# Steering AlGaO3 (R32) towards a target density through the biaxial strain in the (0001) plane

At what biaxial strain in the (0001) plane does the density of AlGaO3 (R32) reach 5.190 g/cm³, to within 0.005 g/cm³? Calculations with PET-OMAD-S in UPET answer the question. Only certain settings are open to the calculations here, namely 0, +0.5, +1 and +1.5 %.

The opening run is made at 0 % and returns 5.256 g/cm³. At this point the value is too high. It is well established that stretching a crystal usually lowers its density, so +0.5 % is the sensible next step. It gives 5.221 g/cm³. A straight line through the last two runs reaches the target at about +0.94 %. The nearest available setting is +1 %, which gives 5.187 g/cm³. That lies within the tolerance, and no further runs are needed.